To find which of 11 sheets that contain selenium reaches an ionisation energy of 5.447 eV (within 0.090 eV), I calculated candidates one after the other using HSE06@PBE in GPAW 26.7.0. Before these calculations, I relaxed the structures with LDA. The table below collects the band gap of the candidates from earlier calculations.

| candidate | band gap (eV) |
|---|---|
| Sn4TeSe2S | 0.717 |
| ZrSeS | 1.395 |
| SnSeS | 1.586 |
| GaInSeS | 2.364 |
| BiSb3Se6 | 1.000 |
| Sn8Te3Se4S | 0.783 |
| Sn2SeS | 1.229 |
| Sn8TeSe4S3 | 1.080 |
| WMo3Se2S6 | 2.385 |
| MoSe2 | 2.072 |
| PtSnSe4 | 1.500 |

Earlier results for sheets that contain selenium show that those with a larger band gap mostly have a higher ionisation energy as well, so I used that to guide the choice.

The first candidate was GaInSeS, and its ionisation energy came out as 6.256 eV. Too high, so I picked MoSe2, whose band gap of 2.072 eV is smaller. Its result was 5.389 eV. The target is met by MoSe2, with 5.389 eV, and the search needed two runs.